Using FLEUR at the LDA level, we search for the strain along the line at right angles to a shortest lattice vector under uniaxial stress at which the band gap of GaInS2 (single layer) equals 1.574 eV within 0.020 eV. Structural relaxation preceded the present calculations and was carried out with PBEsol. The available runs are restricted to settings of -1.5, 0, +1.5 and +3 %.

At 0 %, the first result is 1.829 eV. Because the value is too high and one run alone does not reveal which way to proceed, a second calculation at +1.5 % is carried out. It returns 1.701 eV.

The straight line through the preceding two runs meets the target at roughly +3.0 %. At the nearest available setting, +3 %, the result is 1.571 eV. The result agrees with the target of 1.574 eV within the tolerance, which concludes the search.